Search among crystals of four elements for a wanted effective hole mass

This search went through 13 crystals of four elements to find one with an effective hole mass of 0.175 mₑ, within 0.040 mₑ, with the effective hole mass obtained for each candidate in turn from PBEsol+U calculations in VASP 6.6.1. The table below gives the minimum direct gap for each candidate, taken from calculations made earlier.

```
candidate	structure	minimum direct gap (eV)
TiSnPb2O6	Pm	2.29
Ba3MgP2O	P4/mmm	0.48
Mg4CdSe4S	Imm2	2.05
Mg2ZnCdTe4	P3m1	1.17
SrYbMg4Sb4	P2/m	0.70
SrCaMg4Sb4	P2/m	0.77
MgCd3Se2S2	P3m1	1.03
BeCd3Se2S2	P3m1	0.98
Mg2ZnCdO4	P3m1	0.95
AlCuAsCl	R3m	1.41
Zn2GaPN4	I-4	3.47
MgZnCo4O8	F-43m	2.28
TiSnPb2O6	I4mm	2.64
```

The choice of the next candidate followed earlier results for crystals of four elements, in which a larger minimum direct gap was mostly accompanied by a larger effective hole mass.

The calculation for the first candidate, BeCd3Se2S2, gave 0.364 mₑ. That was too high, so a crystal with a smaller minimum direct gap came next: SrCaMg4Sb4, whose minimum direct gap was 0.77 eV. It gave 0.201 mₑ. This crystal met the requirement, and no further candidates were checked.